# Identifying a crystal with a required formation energy among crystals of space group C2/m

The aim of this search is to identify, among 8 crystals of space group C2/m, one whose formation energy equals -0.549 eV/atom to within 0.100 eV/atom. Each candidate was calculated individually with VASP at the revTPSS level. For reference, the values of mean nearest-neighbour distance obtained in earlier calculations are summarised below for all candidates.

| candidate | mean nearest-neighbour distance (Å) |
|---|---|
| Si3GeO8 | 1.7845 |
| SrCaMg4Sb4 | 2.9478 |
| BaBiO3 | 2.2758 |
| InSn | 3.2882 |
| Ti2SiGe | 2.6235 |
| GeSn | 2.7372 |
| TiSi3O8 | 1.7955 |
| Pb4TeSeS2 | 3.0243 |

For crystals of space group C2/m, earlier calculations indicate that the formation energy is mostly higher where the mean nearest-neighbour distance is larger. This relation informed the order in which candidates were examined.

1. The first candidate is TiSi3O8, for which the formation energy comes out at -2.749 eV/atom.
2. As the result falls short of the target, we turned to SrCaMg4Sb4, whose mean nearest-neighbour distance is larger (2.9478 Å). The calculated value is -0.772 eV/atom.
3. A linear estimate from the two most recent results places the target near a mean nearest-neighbour distance of 3.0778 Å. The nearest remaining candidate is Pb4TeSeS2, with 3.0243 Å, which yields -0.510 eV/atom.

This crystal is therefore the one sought, and the search ends here.